## Biaxial strain in the (100) plane as a handle on the maximum zone-centre phonon frequency without LO shift of Ga2O3 (C2/m)

Here's a search for the biaxial strain in the (100) plane at which Ga2O3 (C2/m) has a maximum zone-centre phonon frequency without LO shift of 708.97 cm⁻¹ (tolerance 2.00 cm⁻¹). All runs are PBEsol, done in the unnamed code. We can only run at -2.4, -1.2, 0, +1.2 and +2.4 %, which means the closest match among those is the best we can report.

Starting at 0 %, the result is 734.40 cm⁻¹. The value is above the target, but a single run doesn't show the direction. A second run at +2.4 % gives 709.87 cm⁻¹. Good enough, as it's inside the tolerance, and the search ends there.